The task is to find which of 15 crystals of space group Cm has a formation energy of −1.085 eV/atom, within 0.040 eV/atom. The formation energy is calculated for one candidate at a time, with PET-OMat-S+D3(BJ) in UPET.

Earlier calculations supply the volume per atom. The table gives it for every candidate.

```
candidate      volume per atom (Å³)
Sc2BiSbTe2Se4                26.451
Ga2In4TeSe5                  28.569
AsPTeSe2                     23.518
InBi2SbTe6                   32.355
GaIn7S8                      25.389
AlGaIn3Sb5                   32.446
AlGa3In2N6                   12.628
Ga5InP6                      21.038
Ga5InTe6                     30.674
Al6SbAs3P2                   22.816
K2Na2H4SeS3                  20.008
Al4GaInSb2As4                25.561
ScAlInN3                     13.278
BiSb3Te4Se2                  30.442
Sc2Bi2Te3S3                  26.829
```

Earlier results cover crystals of space group Cm. In them, a higher formation energy usually accompanies a larger volume per atom. That trend guides which candidate comes next. A first calculation for K2Na2H4SeS3 gives −0.781 eV/atom. That is too high. The next candidate has a smaller volume per atom. It is ScAlInN3, with a volume per atom of 13.278 Å³. It gives −1.083 eV/atom. This is the crystal sought. The search is complete.